### The pressure at which LuPO4 (I4_1/amd) reaches a chosen lattice parameter c

We look for the pressure that brings the lattice parameter c of LuPO4 (I4_1/amd) to 5.956 Å, allowing a deviation of 0.006 Å. The runs are PET-OMAD-S calculations carried out in UPET. Calculations are available only at 0, 3, 6 and 12 GPa, so the answer has to be chosen from among these settings.

The search opens with a run at 0 GPa, which gives 5.987 Å. As the value we have is too high, we use the fact that pressure usually shortens the lattice parameters to decide where to go next. This points to 6 GPa, for which the calculation gives 5.932 Å. A straight line through the last two runs reaches the target at about 3.4 GPa. The nearest available setting is 3 GPa, which gives 5.958 Å. This is within the tolerance, so the search ends here after three runs.